The question is at which biaxial strain in the (100) plane the density of Co2AuSn (P4/mmm) reaches 12.770 g/cm³, within 0.030 g/cm³. I approached it with PBEsol calculations in the unnamed plane-wave code. The available settings are limited to -2, -1, 0, +1 and +2 %, so the answer has to be taken from among these.

At 0 %, the calculation gives 12.826 g/cm³.
At this point the result is too high. It is known that stretching a crystal usually lowers its density, so the search moves to +1 %. This gives 12.688 g/cm³.
This concludes the search without success. The results for 0 % and +1 % lie on either side of the target of 12.770 g/cm³, and no setting exists between them, but both miss the tolerance. Closest is 0 %, which gives 12.826 g/cm³. Linear interpolation puts the target at approximately +0.4 %.